# A search over crystals of space group Pm-3m for a given longitudinal speed of sound

The task is to find, among 13 crystals of space group Pm-3m, a crystal with a longitudinal speed of sound of 4.2 km/s, within 0.2 km/s. Candidates are calculated one after another with PBEsol in VASP. Earlier calculations give the mean nearest-neighbour distance for each candidate, as shown below.

| candidate | mean nearest-neighbour distance (Å) |
|---|---|
| Na3AgBr4 | 2.92 |
| Sc3TlC | 2.44 |
| BaSr3S4 | 3.04 |
| La3InO | 2.71 |
| Sc3GaC | 2.40 |
| Sc3InC | 2.44 |
| Na8SO3 | 2.49 |
| MgCo3C | 2.02 |
| SrPb3Te4 | 3.25 |
| K3IO | 2.85 |
| K4HBr3 | 3.22 |
| Ca3VSe4 | 2.86 |
| Sc3AlC | 2.42 |

Earlier results for crystals of space group Pm-3m show that those with a larger mean nearest-neighbour distance mostly have a lower longitudinal speed of sound. This guides the choice of the next candidate.

We begin with Na3AgBr4, which gives 3.3 km/s. The value is below the target, which points to a smaller mean nearest-neighbour distance. Accordingly, La3InO (mean nearest-neighbour distance 2.71 Å) is calculated and gives 4.2 km/s. Since this is within the tolerance, this crystal is the one that was looked for.